We now seek, among 17 crystals of space group Cm that contain silver, a crystal with a Debye temperature of 312.05 K, allowing 6.00 K. The Debye temperature is obtained with PET-OMat-S in UPET for one candidate after another. Previous calculations provide the volume per atom for all candidates. They are shown in the table that follows.

```
candidate     volume per atom (Å³)
ZnInAgTe3                   33.207
InAgSn                      24.035
AlCuAg2                     15.531
Ag2HgSiTeSe3                28.079
Cu4AgPt                     13.522
CdAg2SnTe3S                 32.184
GaAgHg2Se3S                 27.247
In4NiAg6Au                  18.770
CdAg2PbTeS3                 28.112
Cu4AgRh                     13.272
Ag4TeSe3S2                  21.310
GaAgHg2SeS3                 25.373
Cu3AgPt                     13.820
CoCu4Ag                     12.691
Ag2HgSnSe2S2                27.156
Ag4TeSeS4                   20.285
Nb3Co6AgW3                  13.849
```

Among crystals of space group Cm that contain silver, a larger volume per atom has mostly gone together with a lower Debye temperature in earlier results, and the search makes use of this.

Starting with InAgSn, we find a Debye temperature of 105.10 K. Since the value is too low, the next candidate is CoCu4Ag, with a smaller volume per atom of 12.691 Å³. Its result is 308.24 K. This crystal is therefore the one we were looking for.